The minimum direct gap of crystals of space group C2: looking for a target value

The question in this section is which of 9 crystals of space group C2 has a minimum direct gap of 3.868 eV, to within 0.100 eV. The minimum direct gap was calculated one candidate at a time with revPBE in Quantum ESPRESSO 7.5. The geometries come from an earlier relaxation with PBE.

The table below gives the mean atomic mass of every candidate, which was known beforehand.

```
candidate,mean atomic mass (u)
SiGeO4,27.45
CdHg2Te3,149.40
LaTa2AlO8,54.65
Si3Pb2C5,55.87
TiSiO4,23.32
SnSiO4,35.13
ScInSi2O7,29.81
K4Na4SiGe3As8,54.69
HfSiO4,45.10
```

Earlier results for crystals of space group C2 show that those with a higher mean atomic mass mostly have a smaller minimum direct gap, and this was used to guide the choice of candidates. The search started with Si3Pb2C5, giving a minimum direct gap of 2.053 eV. The value is below the target, so the next candidate has a lower mean atomic mass. This is TiSiO4 (23.32 u), which gives 3.881 eV. As this falls within the tolerance, this crystal is the one sought, and no further crystals were examined.